The task is to find the biaxial strain in the (010) plane at which TiTa2NbC4 (Cm) has an in-plane stress of -23.622 GPa, to within 2.000 GPa. The in-plane stress is calculated with PBEsol in GPAW. We are restricted to runs at -3, -1.5, +1.5 and +3 %.

The search begins with a run at -1.5 %, which gives -10.692 GPa. The value so far is too high. Since more stretching needs more tensile stress, the next setting to try is -3 %, which gives -22.599 GPa. The search is therefore complete after two runs, with the result within the tolerance.